**Crystals of four elements with a prescribed Young's modulus**

Calculations with rigid-ion Morse in LAMMPS 22 Jul 2025, one candidate at a time, are to find which of 15 crystals of four elements has a Young's modulus of 236.56 GPa within 5.00 GPa. The table below lists the mean nearest-neighbour distance of every candidate, taken from earlier calculations.

```
candidate,mean nearest-neighbour distance (Å)
Sr3CaAl6O13 (R3m),1.87
Mg2SiGeO6 (C2/m),1.89
TiZn2SnO6 (C2/m),1.94
Li8SiGeO8 (Amm2),1.81
Ba2CaTi3O9 (P-3m1),2.13
MgSc2GeO6 (P2_1/c),1.93
Mg2TiSiO6 (Cm),1.76
CrFe3Co2O8 (R-3m),1.97
Ba2ZrGeO6 (P4/mmm),2.14
Sr2TiSnO6 (P4/mmm),2.14
SrSc2TiO6 (R3),2.04
Sr4ZrTi3O12 (Im-3m),2.12
Sr3ZrSn2O9 (Cmmm),2.20
Ba2Zr2Ti3O12 (R-3),2.01
Sr3TiSnO7 (I4mm),2.13
```

Among crystals of four elements, a larger mean nearest-neighbour distance has mostly come with a higher Young's modulus in earlier results, which guides the selection.

The first candidate is Sr3TiSnO7, with a Young's modulus of 172.88 GPa. Since the result is too low, Sr3ZrSn2O9 is taken next, with its larger mean nearest-neighbour distance of 2.20 Å. It gives 238.77 GPa. This crystal is therefore the one sought, found after two runs.